## Finding the share of Ge replaced by Ti that gives Ge2N2O (Cmc2_1) a chosen lattice parameter a

The aim is to find the share of Ge replaced by Ti at which Ge2N2O (Cmc2_1) has a lattice parameter a of 9.9993 Å, to within 0.0200 Å. Each trial setting is calculated with PBEsol using the unnamed plane-wave code. Runs are available at 0, 25, 50, 75 and 100 % and at no other settings.

The first run, at 25 %, gives 9.5774 Å. This is too low. With a single run we cannot tell which direction to move, so a second run is made at 50 %. It gives 9.7928 Å. The linear estimate from the last two runs is about 74 %. The nearest setting we can use is 75 %, and it gives 9.9649 Å.

The last step went the right way but not far enough, so the next run is at 100 %, further on. It gives 10.0099 Å. With this result inside the tolerance, we stop after four runs. By interpolation, the setting for exactly 9.9993 Å lies at about 94.1 %.